Searching crystals of four elements for a crystal with the formation energy I need

Out of 11 crystals of four elements, which one has a formation energy of -1.476 eV/atom within 0.050 eV/atom? Candidates are calculated one at a time with PBEsol in SIESTA to answer this. The table below lists the mean nearest-neighbour distance for each candidate, taken from earlier calculations.

```
candidate    structure  mean nearest-neighbour distance (Å)
Ga6BiSbAs4      Pmn2_1                               2.5233
TiTaCN             R3m                               2.1529
In2H2Cl3F         Fmmm                               2.1628
Mg3Si2GeAs6       P31m                               2.4138
RbKSn2O3          R-3m                               2.3411
GaCd2AuO4         Aem2                               2.0069
TiTaAl4Ni2        Pmm2                               2.5426
TaSiSnC         Pmn2_1                               2.2039
Ca3NbAs2C        P-6m2                               2.6216
CoPdSeO            R3m                               2.0594
HfTiMo2O8           P2                               1.9848
```

The choice of candidates is guided by earlier results for crystals of four elements, in which a larger mean nearest-neighbour distance has mostly gone together with a higher formation energy.

The first candidate is Ca3NbAs2C, and its formation energy comes out at -0.399 eV/atom.

As the result lies above the target, the search continues with RbKSn2O3, where the mean nearest-neighbour distance is smaller at 2.3411 Å, and obtains -1.486 eV/atom.

Since this meets the target value -1.476 eV/atom, the search is finished.